The aim is to find, among 12 crystals that contain barium, a crystal with a band gap of 3.1 eV, accepted within 0.1 eV. Each candidate is calculated separately with LDA, using GPAW. Before these calculations, the structures had been relaxed with a different method, r2SCAN. Each candidate's mean atomic mass is already known. The table below lists these values.

```
candidate,mean atomic mass (u)
KBaNbSnO6 (F-43m),48.4
Ba3Ti2SnO9 (Cmmm),51.4
Ba3PtO4 (I4/mmm),83.9
Ba2LuCu3O6 (P4/mmm),61.4
BaAg2O2 (I4_1/amd),77.0
Ba2SrHfTi2O9 (Cmmm),52.0
Ba2ZrSnO6 (Fm-3m),58.1
BaNiCu2 (R3m),80.8
BaSi2 (P4_332),64.5
Ba2HfPbO6 (P4/mmm),75.6
Ba2PbO4 (Pbam),78.0
Ba3Ca (Cu3Au type),113.0
```

For crystals that contain barium, earlier results indicate that the band gap is mostly smaller where the mean atomic mass is higher. The search uses this to decide which candidate to try.

The first candidate is BaNiCu2, with a calculated band gap of 0.0 eV. To bring the value up, the next candidate should have a lower mean atomic mass. The choice is KBaNbSnO6, at 48.4 u, which gives 3.1 eV. With this result inside the tolerance, the crystal is identified, and the workflow stops after two runs.